Among 9 crystals that contain indium, a crystal is sought whose mean nearest-neighbour distance lies within 0.020 Å of 2.528 Å. The mean nearest-neighbour distance is obtained candidate by candidate from HSE06 calculations in the unnamed plane-wave code.

For all candidates the mean atomic mass is available in advance. The values are as follows.

```
candidate            mean atomic mass (u)
Al5GaIn2Sb4As4 (P1)                    76
In2Cu2SeS3 (C2)                        66
In2SeS (P4/nmm)                        85
In7Au4Pd (P-43m)                      142
InPd (CsCl type)                      111
In3Cu2 (P-3m1)                         94
AlIn3As3N (P3m1)                       76
InNi6Sn (P-6m2)                        73
In2Ag2SnSb (P-4m2)                    114
```

The choice among the candidates draws on earlier results for crystals that contain indium, in which those with a higher mean atomic mass mostly also have a larger mean nearest-neighbour distance.

1. The search started from In7Au4Pd, for which the calculated mean nearest-neighbour distance is 2.819 Å.
2. Since the value exceeds the target, the next candidate was chosen with a lower mean atomic mass. This is InPd, at 111 u, and the result was 2.832 Å.
3. For InPd, the rule of thumb did not hold: the result moved away from the target. Evidently more than the mean atomic mass is involved, and the search proceeds. As the value is too high, the search moved to a lower mean atomic mass, taking InNi6Sn (73 u). The outcome was 2.541 Å.

The result matches the target of 2.528 Å, so this is the crystal that was looked for.